This section seeks the pressure at which SrCaTi2O6 (I-42m) attains a lattice parameter c of 7.7223 Å, to within 0.0030 Å, using LDA as implemented in VASP 6.6.1. Calculations are available only at 0, 2, 4 and 6 GPa, so the answer can be given only in terms of these settings.

The first setting tried is 2 GPa, which gives 7.7392 Å.

It is established that pressure usually shortens the lattice parameters. As the value found up to this point is too high, the search continued at 4 GPa, where the calculation gave 7.7219 Å. No further calculation is required, as this result already lies within the tolerance.